**Selecting a crystal from crystals that contain arsenic by its maximum zone-centre phonon frequency without LO shift**

Which of 10 crystals that contain arsenic has a maximum zone-centre phonon frequency without LO shift of 781 cm⁻¹, within 20 cm⁻¹? I calculate the maximum zone-centre phonon frequency without LO shift with r2SCAN in the unnamed plane-wave code, one candidate at a time. The table below lists the mean atomic mass of each candidate, which is already known.

```
candidate           mean atomic mass (u)
GaB4AsP4 (R3m)                     31.18
CoAs2 (P2_1/c)                     69.59
GaIn2As3 (Imm2)                    87.35
Al7Sb6As (R3m)                     71.03
AlSbAs2 (P-4m2)                    74.65
GaAs (wurtzite)                    72.32
KAs4IO6 (P6/mmm)                   46.81
Co3As (Pm-3n)                      62.93
AlGa2In3As6 (P31m)                 80.03
In6Sb2AsP3 (P3m1)                  91.69
```

In earlier results for crystals that contain arsenic, the maximum zone-centre phonon frequency without LO shift mostly went down when the mean atomic mass went up. This guides the search.

I start with GaAs, which gives 266 cm⁻¹.

Since this falls short, the next candidate should have a lower mean atomic mass. I choose GaB4AsP4, at 31.18 u, and get 776 cm⁻¹.

This is the crystal I was looking for, so the search ends here.